The question is at which pressure the volume per atom of CoPt2RuSi4 (Pm) reaches 13.269 Å³, within 0.020 Å³. I answer it with PBEsol calculations in VASP. My runs are limited to 0, 1.5, 3, 4.5 and 6 GPa.

The first run, at 4.5 GPa, gives 13.347 Å³.

Status: the value is too high. From physics, pressure lowers the volume per atom. I therefore ran 6 GPa next, which returned 13.261 Å³. That is within tolerance, so I stopped there.